Search over share of In replaced by Ga for a chosen mean nearest-neighbour distance of In4AsP3 (Amm2)

Calculations with PBE in VASP 6.6.1 are used to find the share of In replaced by Ga at which In4AsP3 (Amm2) has a mean nearest-neighbour distance of 2.59 Å, within 0.01 Å. Runs are available only at the following settings: 0, 25, 50, 75 and 100 %.

The initial run is made at 100 % and gives 2.39 Å.

With the first run at an end of the range and its value too low, only one direction is left to explore. The workflow continues with 50 %: 2.46 Å.

The last step went the right way but not far enough. The next run goes further, to 0 %, and gives 2.59 Å.

The target of 2.59 Å is met within the tolerance after three runs.